## Lattice parameter a of AlGa2As3 (Cm) as a function of share of As replaced by S

This section describes a search for the share of As replaced by S that brings the lattice parameter a of AlGa2As3 (Cm) to 21.1019 Å, within a tolerance of 0.0060 Å. All runs used PET-OMat-S in UPET. Only the settings 0, 4.17, 8.33 and 16.67 % are accessible in these calculations.

The first run, at 16.67 %, gives 20.9885 Å. Because the first run was made at an extreme setting and its value came out too low, the search can move in one direction only. With 8.33 %, the result is 21.0632 Å. Fitting a straight line to the last two points gives an estimate of about 4.0 %. The next run is at the nearest available setting, 4.17 %, and gives 21.0825 Å. This moved toward the target but fell short of it. Going further, to 0 %, gives 21.1038 Å. This is within the tolerance, so the search is complete.